The question addressed by these PET-OMAD-S calculations in UPET is at which biaxial strain in the (0001) plane the in-plane stress of Si2GeSn (P3m1) equals −2.48 GPa, within a tolerance of 0.40 GPa. Runs can be performed at -3, -1.5, +1.5 and +3 %, and at no settings in between.

Starting from +3 %, the first result is 3.78 GPa. At this point the result is too high. It is known that more stretching needs more tensile stress. This points the search toward −1.5 %, where the value is −2.22 GPa. That value is close enough to the target of −2.48 GPa, and no further runs are needed.